Target: a mean nearest-neighbour distance of 1.9517 Å for YCuO2 (R-3m), within 0.0006 Å. Variable: strain along [0001] under uniaxial stress. Method: SevenNet-0 in SevenNet 0.13.0. Only the settings -0.5, 0, +0.5 and +1 % are accessible to the calculations.

Run 1 is made at +1 %. Result: 1.9558 Å. +0.5 % is chosen next because the value so far is too high and stretching a crystal usually moves its atoms apart. It gives 1.9519 Å. The result matches 1.9517 Å within the tolerance. The search ends here.